Target: a lattice parameter c of 6.4125 Å ± 0.0060 Å for LaC2 (I4/mmm), by adjusting the pressure. Calculations: LDA, CP2K 2026.2. Settings available for runs: 0, 2.5, 5, 7.5 and 10 GPa. Intermediate values are not covered.

At 0 GPa, the calculation gives 6.4945 Å. Pressure usually shortens the lattice parameters. With the value so far too high, the search continues at 5 GPa, which yields 6.4356 Å. A straight line through the two latest runs hits the target near 7.0 GPa, so the next run is at 7.5 GPa. It gives 6.4089 Å. That is close enough to the target of 6.4125 Å, and no further runs are needed.